### Finding the biaxial strain in the (0001) plane that gives Sb (R-3m) the wanted mean nearest-neighbour distance

Target: a mean nearest-neighbour distance of 2.9169 Å for Sb (R-3m), within 0.0007 Å, to be reached by adjusting the biaxial strain in the (0001) plane. Runs use PBEsol in VASP 6.6.1. Runs are possible only at -1.5, -1, -0.5 and 0 %.

Starting at 0 %: 2.9312 Å.

Next run: -1 %, chosen because the value is too high and stretching a crystal usually moves its atoms apart. It gives 2.9201 Å.

The last two runs give a linear estimate of about -1.29 %. Nearest available: -1.5 %, with 2.9168 Å.

Target reached within the tolerance after three runs, so no further runs are needed.

Runs described so far, listed in the order made:

| strain (%) | mean nearest-neighbour distance (Å) |
|---|---|
| 0 | 2.9312 |
| -1 | 2.9201 |
| -1.5 | 2.9168 |